Aim: among 11 crystals of space group R3 that contain oxygen, find one with a minimum direct gap of 2.805 eV, within 0.100 eV. Candidates are calculated one by one with LDA in VASP 6.6.1.

The table gives the known mean atomic mass for every candidate.

| candidate | mean atomic mass (u) |
|---|---|
| Al3BiO6 | 38.6 |
| Mg2SiGeO6 | 24.5 |
| ScAlGaInO6 | 35.2 |
| La2SnPbO6 | 70.0 |
| KNaTaNbO6 | 43.2 |
| Al3InO6 | 29.2 |
| LuGaIn2O6 | 57.0 |
| Sc3GaO6 | 30.1 |
| YAl3O6 | 26.6 |
| NaLiTaNbO6 | 40.0 |
| HfTiMn2O6 | 43.2 |

For crystals of space group R3 that contain oxygen, earlier results suggest that the minimum direct gap is mostly smaller where the mean atomic mass is higher, so the choice follows the mean atomic mass.

1. First up is YAl3O6, at 5.154 eV.
2. To come down, the next choice is LuGaIn2O6, whose mean atomic mass of 57.0 u is higher. It gives 2.492 eV.
3. Since the result falls short of the target, the next candidate is chosen with a lower mean atomic mass. This is KNaTaNbO6, with a mean atomic mass of 43.2 u, and its calculation yields 2.182 eV.
4. Against the rule of thumb, KNaTaNbO6 lands further from the target. The mean atomic mass alone does not decide the result, and the search continues. To go up, the next choice is ScAlGaInO6, whose mean atomic mass of 35.2 u is lower. It gives 3.283 eV.
5. The linear estimate from the last two results is a mean atomic mass of about 38.7 u. The closest remaining candidate is Al3BiO6, at 38.6 u: 2.765 eV.

This is the crystal that was wanted, and the search ends.